Which of 11 crystals of space group Cmc2_1 has a band gap of 2.169 eV, within 0.300 eV? The band gap is calculated with GLLB-SC in GPAW, one candidate at a time. Prior to the calculations, each structure was relaxed using PBEsol.

The candidates and their known mean atomic masses are listed here.

| candidate | mean atomic mass (u) |
|---|---|
| AlGa2N3 | 35 |
| GaB2As3 | 53 |
| Ga2O3 | 37 |
| Si2N2O | 20 |
| Al2InN3 | 35 |
| BaCa2As2 | 73 |
| Al2O3 | 20 |
| HfGeTe4 | 127 |
| Si2SnC3 | 35 |
| TiSi2C3 | 23 |
| Ga2InN3 | 49 |

In earlier results for crystals of space group Cmc2_1, the mean atomic mass and the band gap mostly move in opposite directions: a higher mean atomic mass comes with a smaller band gap. The search uses this.

Starting with GaB2As3, the result is 1.315 eV.

This is too low, so a crystal with a lower mean atomic mass is next: Ga2O3, with 37 u. It gives 5.337 eV.

Joining the last two results by a straight line gives a mean atomic mass of about 50 u for the target. Ga2InN3, whose mean atomic mass is 49 u, is the nearest remaining choice and gives 2.056 eV.

This crystal is the one sought, and the search ends.